# Selecting from crystals that contain strontium by formation energy

Our target is a formation energy of -2.5820 eV/atom, with a tolerance of 0.0500 eV/atom. The candidates are 10 crystals that contain strontium. We compute their formation energies one by one with PBEsol in VASP 6.6.1. The table lists the volume per atom of each candidate. These values come from earlier calculations.

```
candidate            volume per atom (Å³)
Sr2Cu2SeSF2 (P4mm)                   17.0
SrCaHfTaO6 (I-4)                     12.8
BaSrScTaO6 (F-43m)                   13.5
SrSn2PbSe6 (P4/mmm)                  28.6
SrHf2SnO6 (P4/mmm)                   13.7
Sr6GeO8 (Fm-3m)                      16.6
Sr2CaS3 (P-3m1)                      25.2
Sr3Hf2TiO9 (P4/mmm)                  13.1
Sr2AlNiO6 (P4/mmm)                   10.8
BaSr3Sn4O8 (P1)                      17.6
```

For crystals that contain strontium, earlier results link the volume per atom to the formation energy. A larger volume per atom mostly comes with a higher formation energy. The search follows this trend. A first calculation for Sr3Hf2TiO9 yields a formation energy of -3.3956 eV/atom. The result falls short of the target. The next candidate should have a larger volume per atom. We take BaSr3Sn4O8, whose volume per atom is 17.6 Å³, and obtain -2.1035 eV/atom. A linear estimate from the last two results suggests a volume per atom of about 15.9 Å³. Among those left, Sr6GeO8 is nearest, at 16.6 Å³. Its result is -2.6141 eV/atom. The tolerance is met. We have found the crystal after three runs.